Problem: 8 crystals that contain gallium are candidates for an effective electron mass of 0.43 mₑ, within 0.02 mₑ. We calculate them one by one with MS2 in GPAW 26.7.0. A separate method, HSE06, was used to relax the structures first.

Below, band gap for each candidate, taken from earlier calculations.

<table>
<tr><th>candidate</th><th>band gap (eV)</th></tr>
<tr><td>GaBiTeO6 (P312)</td><td>2.6</td></tr>
<tr><td>CaMgGaAgSe4 (I-4)</td><td>1.7</td></tr>
<tr><td>GaBiSeO6 (P312)</td><td>2.1</td></tr>
<tr><td>Mg2GaAgSe4 (I-42m)</td><td>1.9</td></tr>
<tr><td>GaBiSO6 (P312)</td><td>2.8</td></tr>
<tr><td>Ca2GaAgSe4 (I-42m)</td><td>1.6</td></tr>
<tr><td>GaWBiO6 (P312)</td><td>1.7</td></tr>
<tr><td>GaAs (wurtzite)</td><td>0.9</td></tr>
</table>

Guide: in earlier results for crystals that contain gallium, the effective electron mass is mostly larger where the band gap is larger.

Candidate 1 is Mg2GaAgSe4, which gives 0.17 mₑ.

To bring the value up, we choose a larger band gap. GaBiTeO6 has 2.6 eV and gives 0.44 mₑ.

The search ends here: this crystal is the one sought, after two runs.